### Searching over the pressure for a wanted mean nearest-neighbour distance in BaMoO3 (cubic perovskite)

We look for the pressure that brings the mean nearest-neighbour distance of BaMoO3 (cubic perovskite) to 2.15 Å (tolerance 0.01 Å), calculating with PET-MAD-S 1.6 in UPET. Keep in mind that runs are restricted to 0, 5, 10, 15 and 20 GPa.

The first run, at 0 GPa, gives 2.19 Å. So far the result is too high. We know that pressure usually brings the atoms closer together. That points to 10 GPa, which gives 2.15 Å. Close enough to the target of 2.15 Å. The search ends after two runs.